NaLiNb2O6 (R3): biaxial strain in the (10-10) plane required for a given in-plane stress

The biaxial strain in the (10-10) plane at which the in-plane stress of NaLiNb2O6 (R3) equals 1.7 GPa, to within 0.2 GPa, is found by calculations in VASP 6.6.1 with PBE. Runs can be carried out at -1, -0.5, +0.5 and +1 % and at no other setting.

The first run, at +0.5 %, gives 0.9 GPa.

The last result is too low, and more stretching needs more tensile stress. Accordingly, +1 % is tried next. It yields 1.7 GPa. The deviation from the target 1.7 GPa is within the tolerance. The search ends here.